Target: a density of 5.878 g/cm³ for ZnSe2C2 (Pc), within 0.030 g/cm³. Calculations with PBEsol in VASP 6.6.1 search over pressure. Only the settings 0, 2, 4, 6 and 8 GPa are available for runs.

Starting at 0 GPa gives 5.408 g/cm³.

So far the result is too low, and pressure raises the density. The search therefore moves to 2 GPa: 5.581 g/cm³.

A linear estimate from the last two runs puts the target near 5.4 GPa. The closest setting, 6 GPa, yields 5.866 g/cm³.

The result lies within tolerance, and the search is complete after three runs.

The runs above, in sequence:

| pressure (GPa) | density (g/cm³) |
|---|---|
| 0 | 5.408 |
| 2 | 5.581 |
| 6 | 5.866 |